## Finding a wanted band gap among crystals of space group I-4

Using HSEsol in the unnamed code, the band gap is calculated for candidates from a set of 12 crystals of space group I-4, one after another, until one reaches 5.1 eV within 0.1 eV. The atomic positions and cell shapes were optimized in advance with another method, PBEsol. Each candidate's mean atomic mass is known beforehand and appears in the following table.

| candidate | mean atomic mass (u) |
|---|---|
| GaInCu2Se4 | 78.4 |
| ScGaCu2Se4 | 69.7 |
| VGaCu2Se4 | 70.5 |
| Si5GeN8 | 23.2 |
| SiGe5N8 | 35.9 |
| ZnAlGaSe4 | 68.3 |
| Al2GaInN4 | 36.8 |
| SrHfTiPbO6 | 61.7 |
| AlGaHgSe4 | 87.6 |
| SnSiO4 | 35.1 |
| AlGaCu2Se4 | 67.5 |
| GaCu2BiSe4 | 90.2 |

Among crystals of space group I-4, a higher mean atomic mass has mostly gone with a smaller band gap in earlier results, and the search makes use of this.

The first candidate is AlGaCu2Se4, whose band gap comes out as 1.7 eV. Because the last result is too low, the search moves to a crystal with a lower mean atomic mass, namely Si5GeN8 (23.2 u). The result is 5.1 eV. Since this result is within the tolerance of the target value, the search among the candidates is complete.